Target: a lattice parameter c of 8.4135 Å ± 0.0090 Å for Al2Ru (I4/mmm). Parameter varied: pressure. Method: PBE, ABINIT 10.8.3. The available settings are limited to 0, 4, 8 and 12 GPa, and each run uses one of these.

Run 1, at 0 GPa, gives 8.4744 Å.

The current result is too high. It is known that pressure usually shortens the lattice parameters, so the search moves to 4 GPa, where the value is 8.4075 Å. With this result inside the tolerance, the search is concluded.